On the choice of biaxial strain in the (001) plane that gives Cs2KInI6 (Fm-3m) a desired mean nearest-neighbour distance

For Cs2KInI6 (Fm-3m), the aim is to find the biaxial strain in the (001) plane at which the mean nearest-neighbour distance comes to 3.175 Å within 0.003 Å. Calculations with PBEsol, carried out in GPAW, settle the matter. At our disposal are runs at the settings -2.4, -1.2, 0, +1.2 and +2.4 % and at no others, and it is within this set that the answer has to be found.

We begin at 0 %, where the calculation gives 3.222 Å. It is known that stretching a crystal usually moves its atoms apart. With the current value too high, this fixes the side on which the search must continue, and the run with -2.4 % returned 3.175 Å. The result falls within the tolerance of the target, and the search is complete after two runs.